We look for the strain along [110] under uniaxial stress that brings the volume per atom of In5Bi3 (I4/mcm) to 29.617 Å³ within 0.003 Å³, using PBE in GPAW. Only -1.5, -0.75, 0, +0.75 and +1.5 % are available as settings for the runs.

We begin with 0 %. The result is 29.581 Å³.

The current result is too low. We use the fact that stretching a crystal usually gives it more volume and choose +0.75 % as the next setting. This run gives 29.618 Å³. That is close enough to the target 29.617 Å³, and the search ends. It takes two runs in total.